Using PBEsol in Quantum ESPRESSO, we search for the share of Bi replaced by P that gives Ca4BiSbO (I4mm) a lattice parameter c of 16.37 Å, within 0.02 Å. Calculations were possible only at 0, 33.3, 66.7 and 100 %.

Our first run is at 100 %, and it comes out at 15.88 Å.

Our first run used the outermost setting there is, and the value it gave is too low. That leaves just one side to explore, so we move on to 66.7 %, which yields 15.99 Å.

The direction was right, the step too small. At 33.3 %, further on, the result is 16.10 Å.

The last step went the right way but not far enough, so we go further, to 0 %. It gives 16.37 Å.

With this result inside the tolerance, we can stop the search.